This search looks for the pressure that brings the mean nearest-neighbour distance of CdPbS2 (P4/mmm) to 2.848 Å, to within 0.004 Å, using PBE calculations in GPAW. Runs are available only at the following settings: 0, 1.5, 3 and 6 GPa.

The search starts at 6 GPa, where the result is 2.798 Å.

3 GPa is chosen next because the value is too low and pressure usually brings the atoms closer together. The calculation returns 2.835 Å.

The last two runs define a straight line that meets the target at about 1.9 GPa. The nearest possible setting, 1.5 GPa, yields 2.856 Å.

Between 1.5 GPa and 3 GPa the result passes the target of 2.848 Å, but both values stay outside the tolerance and no further setting is available. The best result is 2.856 Å, at 1.5 GPa. A straight line through the two results reaches the target at about 2.1 GPa.